**Finding the biaxial strain in the (0001) plane that gives VWSe2S2 (P3m1) a chosen maximum atomic spin moment**

The task is to find the biaxial strain in the (0001) plane at which VWSe2S2 (P3m1) has a maximum atomic spin moment of 1.067 μB, to within 0.005 μB. The calculations use SCAN in VASP. The crystal structures used here had been relaxed beforehand with PBE+D3(BJ). Only the following settings are available for runs: -2, -1, 0, +1 and +2 %.

A first calculation at +1 % yields 1.013 μB. This is too low, and one run cannot tell us which way to go. A second run at +2 % gives 1.069 μB. The value falls within the tolerance, so no further runs are needed. In all, the search took two runs. For the exact value of 1.067 μB, interpolation between the runs gives a setting of about +1.96 %.